## Finding the biaxial strain in the (0001) plane that sets the density of Zr3CN (R-3)

We seek the biaxial strain in the (0001) plane that brings the density of Zr3CN (R-3) to 7.013 g/cm³. The tolerance is 0.010 g/cm³. Calculations use PBEsol in Quantum ESPRESSO. Calculations are available only at -3, -2, -1 and 0 %.

We start at 0 %. This gives 6.834 g/cm³.
Because stretching a crystal usually lowers its density, a result that is too low points to -1 %. That setting gives 6.924 g/cm³.
A straight line through the last two points meets the target near -2.0 %. We take -2 %, the nearest setting, which gives 7.015 g/cm³.
The target is reached within the tolerance. In total, three runs were made.